## Tuning the minimum direct gap of CsTaS3 (P6_3mc) by biaxial strain in the (0001) plane

At which biaxial strain in the (0001) plane does the minimum direct gap of CsTaS3 (P6_3mc) reach 1.251 eV, within 0.004 eV? HSE06@PBE calculations in GPAW answer this. Geometries come from an earlier relaxation with r2SCAN. Calculations are limited to the settings -2, -1, 0, +1 and +2 %.

The first run, at 0 %, gives 1.300 eV. Since one run cannot tell which way lowers the value, the next run is at -2 %, giving 1.252 eV. The result is close enough to 1.251 eV, and the search ends here.